Among 12 crystals of three elements, we look for one with a density of 2.47 g/cm³, within 0.40 g/cm³, calculating each candidate separately with SevenNet-0 in SevenNet 0.13.0. The table below lists the mean atomic mass of each candidate, which is already known.

| candidate | structure | mean atomic mass (u) |
|---|---|---|
| TiCu2Ir | F-43m | 92 |
| Zn3BeSe4 | P3m1 | 65 |
| LaRhSi3 | I4mm | 65 |
| Hf2NbN3 | Immm | 82 |
| AlFeNi6 | P4/mmm | 54 |
| TaNbC2 | C2/m | 74 |
| Li6CoCl8 | Fm-3m | 26 |
| Si3SnO8 | Imm2 | 28 |
| Si2GeN4 | Pm | 26 |
| Hf2Mo3N5 | I4/mmm | 71 |
| Sc6BN7 | C2/m | 27 |
| LiHO | Pmc2_1 | 8 |

The choice here is guided by earlier results for crystals of three elements: a higher mean atomic mass mostly comes with a higher density.

We start with Zn3BeSe4, which gives 4.88 g/cm³.

This is too high, so a crystal with a lower mean atomic mass is tried next: AlFeNi6, whose mean atomic mass is 54 u. It gives 8.14 g/cm³.

For AlFeNi6, the result moved away from the target. This shows that the mean atomic mass is not the whole story. The search goes on from here. To bring the value down, the search moves to a lower mean atomic mass. With 8 u, LiHO is chosen, and it gives 1.60 g/cm³.

Since the value is too low, we turn to Li6CoCl8, with a higher mean atomic mass of 26 u. The result is 2.33 g/cm³.

The result is close enough to 2.47 g/cm³, so this crystal is the one the search was looking for.